The goal is a band gap of 0.342 eV for Ge (diamond), within 0.020 eV. We vary the thickness of a hydrogen-capped film with (111) faces and calculate each setting with PBEsol in VASP 6.6.1. The workflow accepts only 6.6, 9.8, 13.1 and 16.4 Å as settings, so the answer has to come from this list.

Starting at 9.8 Å, we obtain 0.452 eV. The value is too high. With only one run we cannot tell the direction, so a second run at 13.1 Å follows and gives 0.341 eV. We reach the target with 13.1 Å, which gives 0.341 eV.